Finding the pressure that gives Rh (fcc) its desired density

The aim here is to find the pressure at which Rh (fcc) attains a density of 13.56 g/cm³, to within 0.06 g/cm³. The answer comes from calculations with r2SCAN, run in the unnamed plane-wave code. Within this study, a crystal can be computed at -2, -1, 0, 0.9, 2.1, 4.5, 9, 15, 22.5 and 30 GPa only.

An initial run is made at 4.5 GPa, and it gives 12.65 g/cm³. It is well established that pressure raises the density. As the current result was too low, the setting 15 GPa was the sensible next choice, and it returned 13.06 g/cm³. On a linear estimate from the last two runs, the target lies near 27.80 GPa. The nearest setting on offer is 30 GPa, with a result of 13.57 g/cm³. That is close enough to the target of 13.56 g/cm³, so the search stops after three runs.